Selecting one of the crystals of space group Pm by its band gap

Among 15 crystals of space group Pm, the aim is to find one whose band gap is 0.426 eV, within 0.040 eV. Each candidate is calculated in turn with rSCAN using GPAW 26.7.0. Structural relaxation was done beforehand with rev-vdW-DF2, a different method from that of the calculations themselves.

The candidates and their known mean atomic mass are as follows:

| candidate | mean atomic mass (u) |
|---|---|
| W2Mo2Te7Se | 128 |
| Ge3SnS4 | 58 |
| Ge7SnSe5S3 | 70 |
| Ge4TeSe2S | 76 |
| Ge7SnTe3Se5 | 88 |
| Ge3SnTe2Se2 | 94 |
| Ge4Se3S | 70 |
| Ge4Te2SeS | 82 |
| Sn4Se3S | 93 |
| Re2W2Te7Se | 143 |
| Ge3SnSe3S | 76 |
| Ge6Sn2Se5S3 | 73 |
| Ge2Sn2Te2SeS | 94 |
| Pb4Te2SeS | 149 |
| Ge2Sn2Te3Se | 106 |

Among crystals of space group Pm, a higher mean atomic mass has mostly gone with a smaller band gap in earlier results, and the search uses this as a guide. The search starts with Ge3SnTe2Se2, whose band gap comes out as 0.000 eV. To bring the value up, a crystal with a lower mean atomic mass is chosen: Ge3SnS4, at 58 u. It gives 1.115 eV. On a straight line through the two latest results, the target corresponds to a mean atomic mass near 80 u. Next is Ge4Te2SeS, the closest of those left at 82 u. It gives 0.408 eV. That matches the target of 0.426 eV, and the search stops with this crystal.